## Finding the biaxial strain in the (010) plane that gives WMoTeS3 (Imm2) a target volume per atom

For WMoTeS3 (Imm2), I want the biaxial strain in the (010) plane that puts the volume per atom at 19.329 Å³, within 0.030 Å³. The runs use MACE-MPA-0+D3(BJ) in MACE. The available settings are -2.25, -1.5, -0.75 and 0 %, and I have no runs between them.

The run at 0 % comes first and gives 19.536 Å³. The value so far is too high. Since stretching a crystal usually gives it more volume, I moved to -0.75 %, which gave 19.325 Å³. This result is within the tolerance, which ends the search after two runs.